The goal is a crystal with a band gap of 1.920 eV, within 0.100 eV. The candidates are 11 crystals that contain tellurium. We compute them one after another with HSEsol in VASP 6.6.1. Before computing these properties, we relaxed each structure with PBE.

Each candidate is listed with its known mean atomic mass.

```
candidate          mean atomic mass (u)
PdTe2 (Pa-3)                     120.54
Cu3TeS3Cl (R3m)                   56.23
Zn2Cd2TeS3 (P3m1)                 72.42
BeCdTeSe (P3m1)                   82.00
Mg6Te5Se (P3m1)                   71.90
CsCrAsPTe7 (P1)                  107.64
Mg4Te3Se (Cm)                     69.87
Hg2TeSe (R3m)                    151.94
ZnCdHgTe3 (P3m1)                 126.86
Be2Cd2TeS3 (P3m1)                 58.33
FeTeSe (Pmn2_1)                   87.47
```

Among crystals that contain tellurium, those with a higher mean atomic mass mostly have a smaller band gap, according to earlier results. The search uses this trend.

1. Our first candidate, Mg6Te5Se, yields 2.719 eV.
2. The value lies above the target, so we move to a higher mean atomic mass. FeTeSe has 87.47 u and gives 1.346 eV.
3. Fitting a straight line to the last two results gives a mean atomic mass of about 80.96 u. Of the candidates left, BeCdTeSe lies closest with 82.00 u. The calculation returns 1.986 eV.

This lies within the tolerance, so this crystal is the one looked for.